For Ga2SeS (P6_3mc), the biaxial strain in the (0001) plane is sought that gives a minimum direct gap of 1.54 eV, with a tolerance of 0.02 eV. All runs use PBE+D3(BJ) in VASP. The protocol allows calculations at -1.5, -1, -0.5 and 0 % and at no intermediate or further settings.

Starting at 0 %, the calculation yields 1.19 eV. Since the result at the extreme setting was already too low, the search continues on the one remaining side with −1 %, which gives 1.42 eV. On a linear estimate the target lies at about −1.52 %. Of the settings available, −1.5 % is nearest. It gives 1.53 eV. With this result inside the tolerance, the search is concluded.